Using PBEsol in Quantum ESPRESSO 7.5, we calculate the band gap of 12 crystals of two elements one by one until one comes within 0.20 eV of 5.64 eV. These calculations start from structures that had already been relaxed with PBE.

The table below gives the mean atomic mass of each candidate, which is known beforehand.

| candidate | mean atomic mass (u) |
|---|---|
| SiO2 (P3_221) | 20 |
| La2O3 (P-3m1) | 65 |
| CO2 (P3_221) | 15 |
| WPb2 (P6_222) | 199 |
| TiO2 (P4_2/mnm) | 27 |
| RuSi (P2_13) | 65 |
| La3Sn (Cu3Au type) | 134 |
| Zr3Al (Cu3Au type) | 75 |
| TiPt (Pmma) | 121 |
| ZrO2 (P4_2/mnm) | 41 |
| PdSi (Pnma) | 67 |
| SiO2 (I4_1/amd) | 20 |

To choose among the candidates, we lean on earlier results for crystals of two elements. In those, a higher mean atomic mass mostly came with a smaller band gap.

1. Our first calculation is for La2O3. The result is 3.79 eV.
2. The result is below the target, so we move to a lower mean atomic mass and try TiO2, at 27 u. It gives 1.81 eV.
3. For TiO2, the value went the wrong way despite the rule of thumb. Clearly the mean atomic mass does not tell the whole story, but we keep going. To bring the value up, we choose a crystal with a lower mean atomic mass, namely CO2 (15 u). The result is 6.04 eV.
4. That is too high, so we pick a crystal with a higher mean atomic mass next: SiO2 (P3_221), whose mean atomic mass is 20 u. It gives 5.60 eV.

This crystal meets the target of 5.64 eV within the tolerance, and the search ends.